**Search among films that contain nickel by maximum atomic spin moment**

Which of 14 films that contain nickel has a maximum atomic spin moment of 3.2 μB, within 0.1 μB? The maximum atomic spin moment is calculated for one candidate at a time with PBE in VASP 6.6.1. From earlier calculations, the density of states near the Fermi level of every candidate is already known, as listed below.

| candidate | crystal structure | film | DOS within 0.2 eV of the Fermi level (states/eV per atom) |
|---|---|---|---|
| FeCo2Ni2Mo(001) | – | 12 Å, Mo at the surface | 1.2 |
| Fe3Ni4(001) | C2/m | 5.8 Å | 1.1 |
| MnFe2CoNi2(001) | P2/m | 6.1 Å | 0.8 |
| Fe3CoNiPt(010) | Amm2 | 5.6 Å | 1.1 |
| VCrNi4(010) | – | 7 Å, Cr at the surface | 1.3 |
| Fe4Ni(111) | – | 8 Å, Ni at the surface | 1.0 |
| InNi3(111) | Cu3Au type | 8.6 Å | 1.1 |
| NiPd(100) | Pmmn | 8.1 Å | 1.7 |
| VNi2(010) | Immm | 3.6 Å | 1.6 |
| NiAu2Pd(110) | P4/mmm | 4.1 Å | 1.3 |
| FeNiPtMo(110) | P4mm | 7.6 Å | 0.9 |
| Fe4CoNi2(0001) | R-3m | 17.2 Å | 1.1 |
| Fe2Ni(10-10) | P-3m1 | 7.0 Å | 0.9 |
| Co2NiIr(110) | Pmmm | 8.4 Å | 1.6 |

For films that contain nickel, earlier results point to a trend: a higher density of states near the Fermi level mostly comes with a smaller maximum atomic spin moment. The choice of candidates follows it. The first candidate is VNi2(010), with a maximum atomic spin moment of 1.1 μB. Since the result is too low, the next candidate has a lower density of states near the Fermi level. Fe3Ni4(001), with 1.1 states/eV per atom, gives 2.7 μB. With the value below the target, Fe4Ni(111) is tried next for its lower density of states near the Fermi level of 1.0 states/eV per atom. The result is 2.8 μB. For FeNiPtMo(110), chosen for its lower density of states near the Fermi level of 0.9 states/eV per atom after a result that was too low, the calculation gives 3.0 μB. The last two results, joined by a straight line, point to a density of states near the Fermi level of about 0.8 states/eV per atom. Taking MnFe2CoNi2(001) (0.8 states/eV per atom), the closest remaining, gives 3.2 μB. That is close enough to 3.2 μB, so the search stops after five runs.